We look for a crystal with a Young's modulus of 79 GPa, within 1 GPa, among 11 crystals of space group I-42m that contain selenium. Candidates are calculated one at a time with PBEsol, using VASP. The table below lists the mean nearest-neighbour distance of every candidate, taken from earlier calculations.

| candidate | mean nearest-neighbour distance (Å) |
|---|---|
| ZnCu2SiSe4 | 2.35 |
| Mg2AlCuSe4 | 2.45 |
| Rb2AlInSe4 | 2.69 |
| LiMg2AlSe4 | 2.46 |
| GaInTl2Se4 | 2.68 |
| AlGaTl2Se4 | 2.62 |
| Ca2InAgSe4 | 2.66 |
| Cu2HgSiSe4 | 2.38 |
| GaAgHg2Se4 | 2.51 |
| BaLi2GeSe4 | 2.54 |
| NaInCd2Se4 | 2.63 |

In earlier results for crystals of space group I-42m that contain selenium, the mean nearest-neighbour distance and the Young's modulus mostly move in opposite directions, so that a larger mean nearest-neighbour distance tends to mean a lower Young's modulus. The candidates are picked with this in mind.

The first candidate is Cu2HgSiSe4, and its Young's modulus comes out at 66 GPa. That is too low. A candidate with a smaller mean nearest-neighbour distance is needed, so ZnCu2SiSe4 (2.35 Å) comes next and gives 79 GPa. That value is close enough to 79 GPa, so this crystal is the one sought, found after two runs.